Reaching a target band gap in AlSb (zinc blende) by adjusting the biaxial strain in the (001) plane

This section asks what biaxial strain in the (001) plane brings the band gap of AlSb (zinc blende) to 2.361 eV. A tolerance of 0.010 eV applies, and the calculations use PBE0 in PySCF. The geometries used here come from an earlier relaxation with PBEsol. Runs can be carried out at 0, +0.5, +1 and +1.5 %, and at no other setting.

The search begins at 0 %, which yields 2.429 eV. The first run used an extreme setting, and its value was too high. Only settings on one side therefore remain. The next run uses +0.5 %. It gives 2.362 eV. The target of 2.361 eV is thus met within the tolerance. The search ends after two runs.